Finding the biaxial strain in the (0001) plane that gives AlIn6Sb3As4 (R3m) the wanted mean nearest-neighbour distance

At which biaxial strain in the (0001) plane does the mean nearest-neighbour distance of AlIn6Sb3As4 (R3m) reach 2.699 Å, within 0.001 Å? We answered this with calculations using PBE in VASP 6.6.1. The available runs are restricted to -2, -1, 0, +1 and +2 %, and intermediate settings were not computed.

The search began at 0 %, where the value is 2.697 Å. So far the result is too low. Because stretching a crystal usually moves its atoms apart, the search continued with +2 % and obtained 2.710 Å. With the target between the values at 0 % and +2 %, we tried +1 %, between the two, which yields 2.703 Å. The search ends without a match. The settings 0 % and +1 % are neighbours, and the target of 2.699 Å falls between their results, yet both miss the tolerance. The closest result, 2.697 Å, comes from 0 %. Interpolating linearly between the two suggests about +0.3 %.